The aim is to find the biaxial strain in the (100) plane at which Ga3InAs4 (Cm) has a band gap of 0.265 eV, within 0.009 eV. Each run is an rSCAN calculation in VASP. No settings other than -0.8, 0, +0.8 and +1.6 % can be run.

The first run, at 0 %, gives 0.393 eV. The value is too high, and a single point gives no direction. A second run at +0.8 % gives 0.333 eV.

The last two results, joined by a straight line, reach the target at about +1.71 %. At +1.6 %, the nearest available setting, the result is 0.264 eV. This is within the tolerance, and the search ends after three runs.